# Choice of share of Ge replaced by Si for a required mean nearest-neighbour distance in Ge3N4 (I-43d)

Task: find the share of Ge replaced by Si at which the mean nearest-neighbour distance of Ge3N4 (I-43d) reaches 1.8060 Å, within 0.0050 Å. Calculations use PBEsol in the unnamed plane-wave code. We can run at 0, 16.7, 50, 83.3 and 100 % and at no other setting.

First run, at 83.3 %: 1.7494 Å. That is too low. One run does not show which way to go, so a second run is made at 100 %. It gives 1.7472 Å. The change made it worse. We reverse and run at 16.7 %. It gives 1.8071 Å. This falls within the tolerance, and the search is done. An exact 1.8060 Å would fall near 18.0 %, interpolated between runs.